One at a time, candidates from 14 crystals of space group Pm-3m are calculated with PBEsol in the unnamed plane-wave code, until one shows a longitudinal speed of sound of 5.51 km/s within 0.20 km/s.

The table below lists the volume per atom of every candidate, taken from earlier calculations.

| candidate | volume per atom (Å³) |
|---|---|
| Ce3ZrO8 | 12.52 |
| SrPb3O4 | 17.22 |
| Ca3VSe4 | 23.28 |
| Y3ZnN | 20.95 |
| Ca3VS4 | 20.43 |
| Sr3NiO4 | 15.13 |
| Ca3GeAs | 31.94 |
| TaV3C4 | 9.41 |
| Sr3VO4 | 15.04 |
| Th3YN4 | 16.31 |
| Sc3InN4 | 11.53 |
| Ca3VO4 | 12.39 |
| La3InO | 25.19 |
| Zr4AsN3 | 13.98 |

For crystals of space group Pm-3m, earlier results suggest that the longitudinal speed of sound is mostly lower where the volume per atom is larger. The choice of candidates follows this trend.

1. The first candidate is Sr3VO4, with a longitudinal speed of sound of 6.12 km/s.
2. To bring the value down, a crystal with a larger volume per atom is chosen: SrPb3O4, at 17.22 Å³. It gives 4.11 km/s.
3. A linear estimate places the target at a volume per atom of about 15.70 Å³. The nearest candidate still available is Sr3NiO4, with 15.13 Å³, and its result is 5.75 km/s.
4. A straight line through the last two results puts the target at a volume per atom of about 15.44 Å³. Among the crystals left, Th3YN4 comes nearest, at 16.31 Å³, and gives 5.44 km/s.

That matches the target of 5.51 km/s, and the search stops with this crystal.